At which pressure does the mean nearest-neighbour distance of RbCl (rock salt) come to 3.2148 Å, within 0.0050 Å? The question is addressed by calculations with PET-OMAD-S, carried out in UPET. Runs can be carried out at 0, 0.5, 1 and 2 GPa, and at no other settings.

For the first run, at 2 GPa, the value obtained is 3.1682 Å. It is known that pressure usually brings the atoms closer together. With the current value too low, the search therefore continues at 0.5 GPa, where the result is 3.2402 Å.

Drawing a straight line through the two most recent results puts the target near 1.03 GPa. The closest setting that can be used, 1 GPa, yields 3.2132 Å. The result is close enough to the target value of 3.2148 Å, so the search ends after three runs.